Finding a crystal of the desired formation energy among crystals of space group Cm that contain phosphorus

The question was which of 10 crystals of space group Cm that contain phosphorus had a formation energy of −0.49 eV/atom, within 0.02 eV/atom. The formation energy was calculated with PBEsol in VASP, one candidate at a time.

The volume per atom of each candidate was known from earlier calculations and is listed in the following table.

```
candidate      volume per atom (Å³)
Ga2In4SbAs2P3                25.759
Ga3BiSbP                     26.313
Nb2AsP3                      16.165
YAl3P2N2                     16.248
Ta2Nb2Sb3As4P                19.048
AlIn2AsP2                    24.471
TaNbSbAs2P                   18.387
Ga3InAsP3                    21.941
AlIn4SbAs5P                  27.435
Al5As3P2                     21.898
```

Previous results had indicated that, among crystals of space group Cm that contain phosphorus, a larger volume per atom usually meant a higher formation energy, and candidates were chosen with this in view.

The first candidate was YAl3P2N2, whose formation energy came out at −0.94 eV/atom.

As the value was below the target, AlIn2AsP2 was calculated next, having a larger volume per atom, 24.471 Å³. It gave −0.29 eV/atom.

A straight line through the last two results put the target at a volume per atom of about 21.941 Å³. Of the candidates left, Ga3InAsP3 came nearest, at 21.941 Å³, and it gave −0.31 eV/atom.

The result exceeded the target, and a candidate with a smaller volume per atom was chosen, Ta2Nb2Sb3As4P at 19.048 Å³. This gave −0.42 eV/atom.

As the value was above the target, TaNbSbAs2P was calculated next, having a smaller volume per atom, 18.387 Å³. It gave −0.48 eV/atom.

With this, the crystal in question had been found, and the search concluded.